## Selection of a crystal with a specified band gap from crystals of space group Cm

The question addressed was which of 14 crystals of space group Cm attains a band gap of 4.02 eV, within 0.20 eV. The band gap was calculated successively for single candidates, using HSEsol with VASP. Structural relaxation had been performed with r2SCAN before the calculations reported here.

The following table lists the candidates together with their known mean atomic mass.

| candidate | mean atomic mass (u) |
|---|---|
| YSc2AlN4 | 33 |
| Al2Se2S | 49 |
| LuScTa2O8 | 59 |
| In2Se2S | 84 |
| In2SiGeO7 | 40 |
| Ga2Se2S | 66 |
| Y3Sc2Al3N8 | 34 |
| YSc2GaN4 | 38 |
| Lu2TiNbO7 | 55 |
| TaNb3As2P2 | 84 |
| Sc2AlGaS6 | 38 |
| TaNb3As2N2 | 80 |
| MnH4BrClO2 | 23 |
| Mg3Sc2Al3InO12 | 26 |

For crystals of space group Cm, it was found earlier that the band gap is mostly smaller where the mean atomic mass is higher. This trend is used in selecting candidates.

The calculations began with Lu2TiNbO7, whose band gap came out as 1.12 eV. Since the last result was too low, a candidate with a lower mean atomic mass was taken. For MnH4BrClO2 (23 u), 4.55 eV was obtained. A linear estimate from the last two results placed the target at a mean atomic mass of about 28 u. The nearest candidate left was Mg3Sc2Al3InO12 (26 u), which gave 5.27 eV. The result for Mg3Sc2Al3InO12 moved away from the target, contrary to the rule of thumb. The mean atomic mass is therefore not the only factor, and the search was continued. A result above the target was obtained, so In2SiGeO7 was selected, having a higher mean atomic mass of 40 u. The calculation gave 4.15 eV. The target of 4.02 eV is thus met within the tolerance, and the search is concluded after four runs.